The question was which of these 12 crystals that contain sulfur has a density of 4.2 g/cm³, give or take 0.2 g/cm³. I ran the candidates one by one with PBE in the unnamed plane-wave code. Here are the candidates with their known mean atomic masses:

<table>
<tr><th>candidate</th><th>mean atomic mass (u)</th></tr>
<tr><td>Zn3Cd2Te2S3 (R3m)</td><td>77.2</td></tr>
<tr><td>AuBiS2 (P-6m2)</td><td>117.5</td></tr>
<tr><td>AlGaIn2Se3S3 (P1)</td><td>65.9</td></tr>
<tr><td>CdHgS2 (P4/mmm)</td><td>94.3</td></tr>
<tr><td>Li6WGeS8 (P-42m)</td><td>34.7</td></tr>
<tr><td>ZnCd5SeS5 (P3m1)</td><td>72.2</td></tr>
<tr><td>HgPbS2 (I4/mcm)</td><td>118.0</td></tr>
<tr><td>ZnCdGeS4 (Imma)</td><td>54.1</td></tr>
<tr><td>Hg3SI (Pm-3m)</td><td>152.1</td></tr>
<tr><td>Cu2HgSnS4 (Pmn2_1)</td><td>71.8</td></tr>
<tr><td>Cd2Hg2SeS3 (P3m1)</td><td>100.1</td></tr>
<tr><td>ZnS (rock salt)</td><td>48.7</td></tr>
</table>

The choice follows a trend seen for crystals that contain sulfur: where the mean atomic mass is higher, the density is mostly higher too.

I started with ZnCd5SeS5, which gave 4.7 g/cm³. Too high. Next was AlGaIn2Se3S3, with a lower mean atomic mass of 65.9 u. The result was 4.9 g/cm³. That didn't follow the rule. The result for AlGaIn2Se3S3 moved away from the target, so more than mean atomic mass matters here. I kept going. Since the value lies above the target, ZnCdGeS4 is chosen for its lower mean atomic mass of 54.1 u. It yields 4.3 g/cm³. That matches 4.2 g/cm³ within the tolerance. This is the one. It took three runs.